**Adjusting share of S replaced by Se to reach a target lattice parameter a for BiSbS3 (single layer)**

I want the share of S replaced by Se that brings the lattice parameter a of BiSbS3 (single layer) to 7.13 Å, within 0.01 Å, and I find it through PBE calculations in VASP 6.6.1. In this workflow I am limited to the settings 0, 33.3, 55.6, 88.9 and 100 %.

The first run, at 100 %, gives 7.15 Å. Because the first run, at the end of the range, gave a value that was too high, I could only move in one direction. I chose 88.9 % and obtained 7.13 Å. This result is close enough to the target of 7.13 Å, and I end the search after two runs.